For SiO2 (rutile), we look for the biaxial strain in the (001) plane that gives a minimum direct gap of 5.69 eV within 0.03 eV. The minimum direct gap is calculated with PBE, using Quantum ESPRESSO. Runs can be done at -3.6, -2.4, -1.2 and 0 %, and at no other setting.

At 0 %, the first run gives 5.07 eV. The result of the first run, made at the edge of the range of settings, was below the target. This leaves settings on one side only. Of these, −2.4 % is run next, with the result 5.46 eV. A straight line through the last two runs reaches the target at about −3.8 %. The nearest available setting is −3.6 %, and it gives 5.68 eV. No further runs are needed, because this value is within the tolerance. In total, the search took three runs.

All runs from this section are collected in the following table, in the order they were carried out.

```
strain (%)  minimum direct gap (eV)
0                              5.07
−2.4                           5.46
−3.6                           5.68
```